Which of 11 single layers that contain selenium attains an electron affinity of 3.75 eV, within a tolerance of 0.05 eV? Candidates are calculated in turn, at the PBEsol level in VASP 6.6.1. The crystal structures had previously been relaxed with PBE. The table below lists the band gap of each candidate, taken from calculations carried out previously.

| candidate | band gap (eV) |
|---|---|
| BiSb5Te3Se6 | 0.734 |
| Zr3Se5S | 0.535 |
| PtSnSe3S | 0.776 |
| Sb2TeSe2 | 0.698 |
| Bi4Sb2Te3Se6 | 0.822 |
| Hf3TeSe2S3 | 0.497 |
| ZrPtSe4 | 0.814 |
| As2Se3 | 1.721 |
| WMoSe2S2 | 1.485 |
| Si4SeS7 | 3.119 |
| Sc2Te2Se | 0.661 |

Earlier results for single layers that contain selenium show that those with a larger band gap mostly have a smaller electron affinity, and this guides the choice of candidate.

We begin with Sb2TeSe2, which gives 4.87 eV. The next candidate, As2Se3, has a larger band gap, namely 1.721 eV, since the last result was too high. Its value is 3.78 eV. The target of 3.75 eV is reached by As2Se3, at 3.78 eV, after two runs in all.